The task is to find the biaxial strain in the (001) plane that brings the density of Si5GeN8 (Pm) to 3.60 g/cm³, within 0.01 g/cm³. Each run is a calculation with MACE-MPA-0+D3(BJ) in MACE. The allowed settings are 0, +0.75, +1.5 and +2.25 %, and no others.

At +1.5 %, the calculation gives 3.53 g/cm³. We have a value that is too low. It is known that stretching a crystal usually lowers its density. That points the search toward +0.75 %. With +0.75 % we obtain 3.56 g/cm³.

A linear estimate from the last two runs gives about −0.25 %. The nearest setting we can use is 0 %. There the value is 3.60 g/cm³. This is within the tolerance. The search ends here.